Selecting among crystals of space group I4/mmm by volume per atom

The search looks among 10 crystals of space group I4/mmm for one with a volume per atom of 17.745 Å³, within 0.500 Å³. Candidates are calculated one by one with PBEsol in VASP 6.6.1.

The table lists the known mean atomic mass of every candidate.

| candidate | mean atomic mass (u) |
|---|---|
| LaMn2Ge2 | 78.8 |
| Nd2CuO4 | 59.4 |
| Sr2ZrO4 | 47.2 |
| NiMo2 | 83.5 |
| Fe2Pd | 72.7 |
| BaMnSbP | 86.3 |
| Al3Au | 69.5 |
| LuNi2GeB2 | 64.4 |
| Sn5Se4O | 92.5 |
| Y2MgO4 | 38.0 |

Earlier data on crystals of space group I4/mmm show that the volume per atom is mostly larger where the mean atomic mass is higher. This holds for crystals of space group I4/mmm and directs the search.

1. Y2MgO4 comes first and gives a volume per atom of 11.785 Å³.
2. Too low, so the search moves to a higher mean atomic mass. Nd2CuO4, with 59.4 u, gives 12.741 Å³.
3. Since the value is below the target, LaMn2Ge2 is chosen for its higher mean atomic mass of 78.8 u. Its result is 17.461 Å³.

This crystal satisfies the target, and no further candidates are needed.